Problem: which of 11 crystals of three elements has a maximum zone-centre phonon frequency without LO shift of 199 cm⁻¹ within 8 cm⁻¹? The maximum zone-centre phonon frequency without LO shift is calculated one candidate at a time with PBEsol+D3 in SIESTA. Known mean atomic mass of the candidates:

```
candidate	mean atomic mass (u)
SrMgSe2 (R-3m)	67.5
Al2BiAs (P3m1)	84.5
Ga2TeSe (R3m)	86.5
Al3AsP2 (Imm2)	36.3
Zn3Te2Se (P3m1)	88.4
Zn3Te2S (I-4m2)	80.6
Al2CS (P3m1)	24.5
Al2SbAs (P3m1)	62.7
LiAsI4 (C2/m)	98.2
Cd2TeSe (Pmn2_1)	107.8
MgZnSe2 (P3m1)	61.9
```

The choice is guided by earlier results for crystals of three elements, in which a higher mean atomic mass was mostly accompanied by a lower maximum zone-centre phonon frequency without LO shift.

Calculation begins with MgZnSe2, which gives 308 cm⁻¹. Since the value lies above the target, Zn3Te2S is chosen for its higher mean atomic mass of 80.6 u. It yields 296 cm⁻¹. The result exceeds the target. The next candidate has a higher mean atomic mass: LiAsI4 (98.2 u), giving 284 cm⁻¹. Too high. Next: Cd2TeSe, with a higher mean atomic mass (107.8 u). Result: 202 cm⁻¹. With this result the crystal matches the target of 199 cm⁻¹ within the tolerance, and the search stops.